Adjusting the biaxial strain in the (110) plane to set the density of CdZnS2 (P-4m2)

For CdZnS2 (P-4m2), the aim was to find the biaxial strain in the (110) plane at which the density came to 4.387 g/cm³, to within 0.005 g/cm³. This was done by calculations with PET-OMat-S, using UPET. Calculations could be performed at -1.6, -0.8, 0, +0.8 and +1.6 %, and at these settings alone.

Starting at 0 %, the calculation gave 4.361 g/cm³. The current result was too low. As stretching a crystal usually lowers its density, the setting was moved to -0.8 %, where the value came out at 4.388 g/cm³.

It fell within the tolerance, so the search stopped at this point. An interpolation between the runs placed a value of exactly 4.387 g/cm³ at about -0.770 %.